**Finding the strain along [110] under uniaxial stress that gives IrO2 (rutile) the wanted density**

We want to find the strain along [110] under uniaxial stress at which IrO2 (rutile) has a density of 12.05 g/cm³, give or take 0.01 g/cm³. To find it, we run PBEsol in the unnamed code. The set of possible runs is limited to -3, -2, -1 and 0 %.

So first we try 0 %. That gives 11.81 g/cm³. The current value is too low. It is known that stretching a crystal usually lowers its density. Following that, the next setting is −1 %, with a result of 11.89 g/cm³. A linear estimate from the last two points puts the target near −3.0 %. So we go to −3 %, the closest available setting, and get 12.05 g/cm³. This is close enough to the target of 12.05 g/cm³, and we can stop.